# The ionisation energy of Ga2InAs3 (Imm2) as a function of thickness of a film with (100) faces

The question here: at what thickness of a film with (100) faces does the ionisation energy of Ga2InAs3 (Imm2) reach 4.966 eV, within 0.010 eV? We answer it with PBE calculations in the unnamed code. Calculations can be done at 4.1, 6.1, 8.2 and 10.2 Å and at no other settings.

At 4.1 Å, the first result is 5.173 eV.

We started at the edge of the range and landed too high. From here the search can only go one way, so we try 6.1 Å. This gives 4.970 eV.

This lands close enough to 4.966 eV, and we stop.